### On the pressure required for a given mean nearest-neighbour distance of NaBiS2 (P4/mmm)

The question considered here is which pressure gives NaBiS2 (P4/mmm) a mean nearest-neighbour distance of 2.7394 Å, to within 0.0020 Å. It is answered with SevenNet-l3i5 calculations carried out in SevenNet. The set of settings at which calculations were possible is limited to 0, 1, 2, 3 and 4 GPa.

The starting point is 0 GPa, for which the calculation returns 2.7776 Å.

The search has so far produced a value that is too high. As pressure usually brings the atoms closer together, the next run is made at 2 GPa, which returns 2.7522 Å.

Drawing a straight line through the two most recent results suggests about 3.0 GPa. The run is therefore made at 3 GPa, the nearest available setting, and yields 2.7405 Å.

This value meets the target of 2.7394 Å within the tolerance, so no further runs are required.